## A search among sheets that contain chlorine for a given electron affinity: progress report

This search covers 12 sheets that contain chlorine. The aim is an electron affinity of 1.962 eV, with a tolerance of 0.200 eV, and the electron affinity is computed with rev-vdW-DF2 in VASP for one candidate at a time.

The table below lists the band gap of each candidate, taken from earlier calculations.

| candidate | form | band gap (eV) |
|---|---|---|
| AlCl3 | 2 layers | 5.3 |
| CdCoCl4 | single layer | 0.4 |
| AgPb4ClO4 | 2 layers | 2.5 |
| MnGeCl6 | 2 layers | 0.8 |
| BeCl2 | 2 layers | 5.9 |
| MnCl2 | 3 layers | 1.5 |
| GeSnPCl | 2 layers | 1.0 |
| FeCl3 | 2 layers | 0.2 |
| SnPbCl2O2 | single layer | 2.1 |
| CdCl2 | 3 layers | 3.5 |
| MnNi2Cl6 | 2 layers | 0.5 |
| Mg3ICl5 | single layer | 4.8 |

We let earlier results guide the search. For sheets that contain chlorine, those with a larger band gap have mostly shown a smaller electron affinity.

We started with CdCl2, which gives 4.592 eV.

The target lies lower, so we went to a crystal with a larger band gap: BeCl2, at 5.9 eV, which gives 1.915 eV.

With this value inside the tolerance, the search is complete and this crystal is the answer.